### A target lattice parameter a for NiPtSi2 (Pmn2_1) and the share of Si replaced by In that yields it

Which share of Si replaced by In gives NiPtSi2 (Pmn2_1) a lattice parameter a of 3.5072 Å? A result within 0.0070 Å counts as a hit. Runs are made with PBE in CP2K. The calculations can be done only at 0, 6.25, 12.5 and 25 %.

The first run is at 25 %. It gives 3.6461 Å. The first run sits at one end of the available settings. Its value is too high. Settings on one side remain to be tried. Next comes 6.25 %, with a result of 3.5315 Å.

By a straight line through the last two points, the target lies at about 2.3 %. We run at 0 %, the nearest setting. This gives 3.5109 Å. The tolerance is met. The search took three runs in total.